Which of the films that contain oxygen has the wanted electron affinity

We search 13 films that contain oxygen for one with an electron affinity of 4.58 eV, within 0.20 eV. Each candidate is calculated separately with PBE in SIESTA 5.4.2.

Earlier calculations provide the following values of band gap for the candidates.

| candidate | crystal structure | film | band gap (eV) |
|---|---|---|---|
| MgZn3Cd2O6(100) | C2 | 15.2 Å | 0.963 |
| HfSn3O8(010) | Cmmm | 6.9 Å | 1.411 |
| LaLu2YO6(11-20) | – | 8 Å, Y at the surface | 2.821 |
| BaSnO2(010) | P2_1/c | 5.5 Å | 2.821 |
| WO3(100) | P4/ncc | 10.7 Å | 1.352 |
| LaInCu2O4(11-20) | – | 8 Å, In at the surface | 1.266 |
| Ba2LaNbO6(010) | C2/m | 9.2 Å | 2.291 |
| SiO2(001) | P4_12_12 | 7.1 Å | 3.635 |
| SrHfO3(100) | I4/mcm | 5.8 Å | 3.794 |
| Mg2ZnO3(001) | Immm | 4.5 Å | 0.381 |
| HfTiO4(001) | P2/c | 5.1 Å | 2.814 |
| NbVO5(100) | Pmn2_1 | 5.6 Å | 2.209 |
| Ta2ZnO6(001) | C2 | 5.8 Å | 3.857 |

We use a trend from earlier results for films that contain oxygen: where the band gap is larger, the electron affinity is mostly smaller. We calculate LaInCu2O4(11-20) first and get 3.79 eV. Below target. MgZn3Cd2O6(100) has a smaller band gap, 0.963 eV, and gives 4.66 eV. That is the crystal we were after. The search ends.